## Screening of crystals of space group P-43m that contain tellurium for longitudinal speed of sound

Which of 11 crystals of space group P-43m that contain tellurium has a longitudinal speed of sound of 2.97 km/s, within 0.05 km/s? The longitudinal speed of sound is calculated for one candidate at a time with PET-OMAD-S in UPET. The candidates, with their known mean atomic mass:

| candidate | mean atomic mass (u) |
|---|---|
| Mg3CdTe4 | 87 |
| TaCu3Te4 | 110 |
| Zn4Te3O | 83 |
| Cd4Te3Se | 114 |
| Mg3ZnTe4 | 81 |
| Zn4Te3Se | 90 |
| Cs4SnTe4 | 129 |
| Cd4TeSe3 | 102 |
| Be4TeS3 | 32 |
| Be3HgTe4 | 92 |
| Cd4Te3S | 108 |

Earlier results for crystals of space group P-43m that contain tellurium show that those with a higher mean atomic mass mostly have a lower longitudinal speed of sound, which guides the choice of candidates.

For Be3HgTe4, the first candidate, the longitudinal speed of sound comes out as 3.82 km/s. The value is too high. Cd4Te3Se is calculated next, because its mean atomic mass of 114 u is higher. The result is 3.24 km/s. The last two results, joined by a straight line, point to a mean atomic mass near 124 u. Among those left, Cs4SnTe4 at 129 u is closest, and it gives 1.90 km/s. The results so far and the search rule place the sought crystal at a mean atomic mass between 114 u and 129 u, but none of the remaining candidates falls in this range. The closest result, 3.24 km/s, was obtained for Cd4Te3Se.